Using GPAW with PBEsol, I determine at which strain along [001] under uniaxial stress the transverse strain of BaF2 (fluorite) is 0.340 %, to within 0.080 %. I can run the calculations only at the following settings: -2.4, -1.2, +1.2 and +2.4 %.

The first run, at -2.4 %, gives 0.773 %. The result so far is too high. Since a crystal that is stretched in one direction usually shrinks across it, I move to -1.2 %, which gives 0.384 %. The run at -1.2 %, with 0.384 %, meets the target of 0.340 %. The search is finished after two runs.